## Which of the crystals that contain aluminium has the lattice thermal conductivity at 300 K we need

The question for this entry: which of 11 crystals that contain aluminium has a lattice thermal conductivity at 300 K of 51 W/(m K), within 3 W/(m K)? We calculate the lattice thermal conductivity at 300 K with r2SCAN in the unnamed code, one candidate at a time. Each candidate's mean atomic mass is known in advance and given below.

| candidate | mean atomic mass (u) |
|---|---|
| Al2In2As3P (Amm2) | 67 |
| Al3InN4 (Pmm2) | 31 |
| Al5InAs6 (P3m1) | 58 |
| Al3GaIn2P6 (P3m1) | 47 |
| Al3InP4 (Amm2) | 40 |
| AlIn3As2P2 (R3m) | 73 |
| AlP (wurtzite) | 29 |
| Al2In4As5P (P3m1) | 77 |
| AlGa3Sb2As2 (Cmm2) | 79 |
| AlGa2In2As5 (R3m) | 77 |
| AlGaInSb3 (P3m1) | 96 |

Earlier results for crystals that contain aluminium show that those with a higher mean atomic mass mostly have a lower lattice thermal conductivity at 300 K. We use this to guide the choice among the candidates.

The first candidate is Al2In4As5P. Its lattice thermal conductivity at 300 K comes out as 19 W/(m K). To bring the value up we choose a lower mean atomic mass: Al3GaIn2P6 has 47 u and gives 35 W/(m K). Since we fell short, we look for a lower mean atomic mass. Al3InN4, at 31 u, gives 85 W/(m K). The linear estimate says a mean atomic mass of about 42 u. We pick Al3InP4, whose mean atomic mass of 40 u is the closest available, and obtain 38 W/(m K). No crystal was found in this search. The rule we followed, read together with the values calculated so far, puts the mean atomic mass of the wanted crystal between 31 u and 40 u. We have no untried candidate in that interval, so the search stops. Of everything computed, Al3InP4 came nearest, with 38 W/(m K).